Search over share of Sr replaced by Ca for a target volume per atom in Sr (hcp)

We run the unnamed code with PBEsol at several values of the share of Sr replaced by Ca until the volume per atom of Sr (hcp) lies within 0.600 Å³ of 52.188 Å³. Runs are possible only at 0, 25, 50, 87.5 and 100 %, and the search therefore stays within this set.

The first run, at 87.5 %, gives 42.076 Å³. The result falls short of the target. We test 25 % to learn which way the value moves and get 49.236 Å³.

Not far enough yet. The next run goes on to 0 % and returns 52.330 Å³. That meets the tolerance, so no further run is needed.